The target is a density of 9.35 g/cm³ for ZrHfNbN3 (Imm2), with a tolerance of 0.01 g/cm³. The setting varied is biaxial strain in the (100) plane, and each point is calculated with SevenNet-0 in SevenNet. No settings other than 0, +0.75, +1.5 and +2.25 % can be run.

At 0 %, the first calculation yields 9.53 g/cm³. The value so far is too high. Since stretching a crystal usually lowers its density, the next run uses +1.5 %, which gives 9.41 g/cm³. By a linear estimate, the target lies at about +2.25 %. The next run uses +2.25 %, the nearest available, and gives 9.35 g/cm³. That matches the target of 9.35 g/cm³ within the tolerance, and the search stops here.